## Searching among crystals of three elements for a prescribed Debye temperature

Among 16 crystals of three elements, we seek one whose Debye temperature is 727.57 K within 20.00 K, calculating candidates one by one with PET-OMat-S in UPET 0.3.1.

Previous calculations provide the volume per atom for all of the candidates. These values are given below.

| candidate | structure | volume per atom (Å³) |
|---|---|---|
| HfPdSi2 | Pmc2_1 | 16.32 |
| Co2PtIr | C2/m | 13.31 |
| CoPdSi2 | P2_1 | 12.58 |
| GaIn3S6 | R3 | 21.84 |
| TaNbO4 | I4_1md | 12.19 |
| K2CdCl4 | I4/mmm | 31.41 |
| Ba4Se3S | Pm-3m | 36.48 |
| HfGaAu | half-Heusler | 20.49 |
| ZrTiAl6 | I4mm | 16.62 |
| NiPtSi | I-4m2 | 14.14 |
| NbAlC2 | R-3m | 10.67 |
| FeCo6Pt | Cmcm | 11.65 |
| PtIrSi2 | Pm | 14.91 |
| ThIn4C4 | I4/m | 16.64 |
| Ta3Nb2Ru5 | P2/m | 16.06 |
| Ti3NbN4 | Pm-3m | 10.03 |

The choice is guided by earlier results for crystals of three elements, in which the Debye temperature is mostly lower where the volume per atom is larger. First in line is TaNbO4, with a calculated Debye temperature of 532.25 K. Being too low, the result points towards a smaller volume per atom. The choice falls on NbAlC2 (10.67 Å³), which gives 725.42 K. As the value lies within the tolerance of the target, this crystal is the one sought, found after two runs.